Using PBE in VASP, we will search for the pressure at which the density of TiSiC2 (P3m1) comes to 3.618 g/cm³, allowing a deviation of 0.010 g/cm³. You cannot pick any value you like here. Runs are possible at 0, 3, 6, 9 and 12 GPa, and at no other settings.

As a first run, we take 0 GPa. This gives 3.513 g/cm³. So far the value is too low. Since pressure raises the density, the next setting should lie on the side this points to, so we try 6 GPa. It gives 3.624 g/cm³. This result is close enough to the target of 3.618 g/cm³, and the search stops here after two runs.